Which of 10 crystals with the spinel structure has a Debye temperature of 578 K, within 10 K? To find out, the Debye temperature is calculated with PBE in the unnamed plane-wave code for one candidate at a time. For each candidate, the volume per atom is already known from earlier calculations, and we list it below.

| candidate | volume per atom (Å³) |
|---|---|
| MgGa2O4 | 10.773 |
| Zn2SnO4 | 11.988 |
| Cd2SnO4 | 14.402 |
| Mg2SnO4 | 11.646 |
| AlNi2O4 | 9.729 |
| Cr2CdS4 | 19.575 |
| AlCo2O4 | 10.032 |
| MgCo2O4 | 9.722 |
| Al2CdS4 | 19.896 |
| Sc2ZnO4 | 12.174 |

Among crystals with the spinel structure, a larger volume per atom mostly goes with a lower Debye temperature, as earlier results show. This tells us which candidates to try first.

The search opens with Al2CdS4, which gives 381 K. We are below the target, so a crystal with a smaller volume per atom comes next. For Cd2SnO4, with 14.402 Å³, the value is 318 K. With Cd2SnO4 the value moves away from the target, which shows that the volume per atom is not the only factor. We carry on with the search. We are below the target, so a crystal with a smaller volume per atom comes next. For MgCo2O4, with 9.722 Å³, the value is 595 K. A linear estimate based on the last two points places the target at a volume per atom of roughly 10.009 Å³. We therefore calculate AlCo2O4, whose volume per atom of 10.032 Å³ is closest, and obtain 603 K. Here the rule of thumb fails, since AlCo2O4 lies further from the target than before. Other factors besides the volume per atom play a part, and the search continues. We are above the target, so a crystal with a larger volume per atom comes next. For MgGa2O4, with 10.773 Å³, the value is 585 K. Since the result falls within the tolerance, the search ends with this crystal.